**Tuning the volume per atom of Ga3InN4 (Amm2) by adjusting the biaxial strain in the (010) plane**

We want to find the biaxial strain in the (010) plane at which Ga3InN4 (Amm2) has a volume per atom of 12.55 Å³, allowing a tolerance of 0.01 Å³. The calculations use PBE in VASP. Only the settings -1.5, -1, -0.5 and 0 % were available for the runs.

We begin at -0.5 %, which yields 12.73 Å³.

Because stretching a crystal usually gives it more volume, a result that is too high tells us which side of the range to try next. We therefore choose -1 % and obtain 12.64 Å³.

Based on a linear estimate through the last two runs, the target should lie at about -1.50 %. At -1.5 %, the nearest available setting, the result is 12.55 Å³.

The search is therefore complete after three runs.